In search of the right biaxial strain in the (100) plane: the minimum direct gap of Si2GeSn3N8 (Pm)

At which biaxial strain in the (100) plane does the minimum direct gap of Si2GeSn3N8 (Pm) reach 2.33 eV, within 0.01 eV? Calculations with HSE06@PBE in GPAW 26.7.0 are used to answer this question. Before these calculations, the structures were relaxed with a different method, PBE. Calculations are available only at the following settings: -1, 0, +1 and +2 %.

Starting at +1 % gives a value of 2.25 eV. The value falls short of the target. Since one point alone gives no direction, a further run follows at 0 %, yielding 2.30 eV. A straight line through the last two runs reaches the target at about −0.6 %. The nearest available setting is −1 %, which gives 2.33 eV. The result falls within the tolerance, which concludes the search.